The aim is to find which of 9 crystals of space group R3m has a mean nearest-neighbour distance of 2.477 Å, to within 0.020 Å. The mean nearest-neighbour distance is calculated with r2SCAN in GPAW 26.7.0, one candidate at a time. Known values of mean atomic mass for the candidates are as follows.

| candidate | mean atomic mass (u) |
|---|---|
| HfVCN | 64 |
| LiBS2 | 20 |
| SiGe2Sn | 73 |
| SrZrO2 | 53 |
| LiBTe2 | 68 |
| TiMoSiC | 46 |
| HgCdSe2 | 118 |
| AlCu2Pt | 87 |
| LiBSe2 | 44 |

For crystals of space group R3m, previous results indicate that the mean atomic mass and the mean nearest-neighbour distance tend to rise together, a higher mean atomic mass mostly accompanying a larger mean nearest-neighbour distance. The next candidate is chosen with this in mind. Beginning with SrZrO2, the result is 2.136 Å. The result is below the target, which points to a crystal with a higher mean atomic mass. AlCu2Pt, whose mean atomic mass is 87 u, gives 2.502 Å. Too high, so the search moves to a lower mean atomic mass. SiGe2Sn, at 73 u, yields 2.465 Å. The crystal sought has therefore been found, after three runs.